The task is to determine at which share of O replaced by S the transverse speed of sound of Na2O (antifluorite) comes to 2.95 km/s within 0.02 km/s. Each run is a PET-OMAD-S calculation in UPET 0.3.1. In this exercise the calculations can be carried out only at the settings 0, 25, 75 and 100 %, so the answer must be chosen from among these values.

The first run, at 0 %, gives 3.51 km/s. The first run sat at the very edge of the available settings, and its value came out too high. That leaves only one direction in which to move, so the next run uses 25 %. The result is 3.26 km/s.

A linear estimate from the last two points puts the target at roughly 56 %, so the next run is at 75 %, the nearest setting we can use. It yields 2.95 km/s. Since this is close enough to the target of 2.95 km/s, no further runs are needed.

To close the exercise, the table below summarizes each run in the sequence in which it was made.

| share replaced (%) | transverse speed of sound (km/s) |
|---|---|
| 0 | 3.51 |
| 25 | 3.26 |
| 75 | 2.95 |